Picking a crystal from crystals that contain lithium by its maximum zone-centre phonon frequency without LO shift

In this example we had 12 crystals that contain lithium and wanted to find one with a maximum zone-centre phonon frequency without LO shift of 314 cm⁻¹, within 20 cm⁻¹. We calculated the maximum zone-centre phonon frequency without LO shift with PBEsol in ABINIT, one candidate at a time. Earlier calculations had given us the bulk modulus for each candidate. The table below lists them.

| candidate | structure | bulk modulus (GPa) |
|---|---|---|
| LiMgAgSn | F-43m | 58.2 |
| LiH | rock salt | 37.1 |
| Li2Te | antifluorite | 27.2 |
| LiMgRhSn | F-43m | 97.1 |
| LiIn | CsCl type | 34.6 |
| Li2O | antifluorite | 83.5 |
| Li2Se | antifluorite | 35.2 |
| LiI | rock salt | 22.6 |
| Li2MoGeO6 | R-3 | 161.1 |
| Li2TiAl | Heusler | 61.9 |
| LiInTe2 | P3m1 | 24.4 |
| LiTlGe | half-Heusler | 40.6 |

Our choice was guided by earlier results for crystals that contain lithium. In those, a higher bulk modulus had mostly come with a higher maximum zone-centre phonon frequency without LO shift.

Our first calculation was for LiI, which gave 158 cm⁻¹. Too low. We moved to a crystal with a higher bulk modulus and chose Li2TiAl, at 61.9 GPa. Its result was 474 cm⁻¹. A straight line through the last two results put the target at a bulk modulus of about 42.0 GPa. Of the candidates left, LiTlGe came nearest (40.6 GPa), and it gave 222 cm⁻¹. From a linear estimate through the last two points, the target lay near a bulk modulus of 48.4 GPa. The nearest candidate left was LiMgAgSn, with 58.2 GPa. Its result was 304 cm⁻¹. This was the crystal we had been looking for, so the search stopped here.